Among 9 crystals of four elements, which one reaches a mean nearest-neighbour distance of 2.5045 Å, within 0.0200 Å? We calculate the mean nearest-neighbour distance with PBEsol+D3(BJ) in SIESTA 5.4.2, candidate by candidate.

The candidates and their known mean atomic mass:

| candidate | structure | mean atomic mass (u) |
|---|---|---|
| In4BiSbP2 | Pmm2 | 106.50 |
| Cs2InBiF6 | Fm-3m | 70.36 |
| GaBSbP | R3m | 58.32 |
| BaMgC2O6 | R-3m | 28.17 |
| Mg4CdSe3S2 | I-4m2 | 51.07 |
| AlGa6As5N2 | Cm | 60.57 |
| KLiBi2O6 | R3 | 56.00 |
| Cs2NaBiF6 | Fm-3m | 61.18 |
| AlGa6As5P2 | Cm | 62.99 |

Earlier results for crystals of four elements show a trend. Those with a higher mean atomic mass mostly have a larger mean nearest-neighbour distance. We use this to guide the choice. The search begins with In4BiSbP2, which gives 2.6437 Å. We are above the target. We pick a crystal with a lower mean atomic mass. That is Cs2InBiF6, with 70.36 u, and it gives 2.5151 Å. The target was 2.5045 Å. This crystal meets it, so the search stops here.